# Search among crystals that contain carbon for a given minimum direct gap

The question is which of 8 crystals that contain carbon reaches a minimum direct gap of 3.778 eV, within 0.100 eV. Each candidate is calculated in turn, with PW91 in VASP.

Table: volume per atom for each candidate, from earlier calculations.

```
candidate    structure  volume per atom (Å³)
NaLiC2            Imm2                 15.50
SiC             P6_3mc                 10.50
Li2CN2          I4/mmm                 11.91
CaC2            I4/mmm                 16.09
SiC        zinc blende                 10.51
BaTiCO            P3m1                 18.76
BaGeCO            P3m1                 18.06
SiC               P3m1                 10.50
```

The choice uses a trend seen before in crystals that contain carbon. Crystals of this kind with a larger volume per atom mostly have a smaller minimum direct gap.

1. First candidate: CaC2. Its minimum direct gap comes out at 2.400 eV.
2. Below the target. Next candidate: Li2CN2, with a smaller volume per atom of 11.91 Å³. Result: 3.780 eV.

This crystal meets the target. The search is complete.